Screening crystals of three elements by minimum direct gap

Among 9 crystals of three elements, we look for one with a minimum direct gap of 0.43 eV within 0.07 eV. v2-sregTM calculations in VASP handle one candidate after the other. All structures use geometries that r2SCAN relaxed beforehand.

Below, we list the mean atomic mass that is already known for each candidate.

| candidate | structure | mean atomic mass (u) |
|---|---|---|
| Mg2TeSe | P3m1 | 63.80 |
| Ba3PtO4 | I4/mmm | 83.88 |
| Mg6ZnO7 | I4/mmm | 23.09 |
| LiInSe2 | R-3m | 69.93 |
| TiPdGe | half-Heusler | 75.64 |
| Ga5SbAs4 | Imm2 | 77.01 |
| BeSnSb2 | I-42d | 92.81 |
| Zr2N2O | I4/mmm | 45.29 |
| ZrPdGe | half-Heusler | 90.09 |

The search draws on a trend from earlier results: crystals of three elements with a higher mean atomic mass mostly have a smaller minimum direct gap.

For LiInSe2, the first candidate, the calculation yields 1.42 eV. Too high, so we choose ZrPdGe, whose mean atomic mass is higher at 90.09 u. Its result is 1.25 eV. The result exceeds the target. We pick BeSnSb2, with a higher mean atomic mass of 92.81 u, and obtain 0.44 eV. This crystal meets the target, and the search ends.